**Tuning the mean nearest-neighbour distance of Ti3N2O3 (Cm) by biaxial strain in the (010) plane**

For Ti3N2O3 (Cm), the biaxial strain in the (010) plane is adjusted until the mean nearest-neighbour distance comes to 1.9445 Å, within 0.0004 Å. The mean nearest-neighbour distance is calculated with PBE in VASP. Runs are available only at -1, -0.5, 0, +0.5 and +1 %.

At +0.5 %, the first run gives 1.9471 Å. The last result was too high. The next setting was chosen on the side indicated by a known effect. That effect is that stretching a crystal usually moves its atoms apart. With 0 %, the value is 1.9447 Å. This is within the tolerance of the target, so the search stops.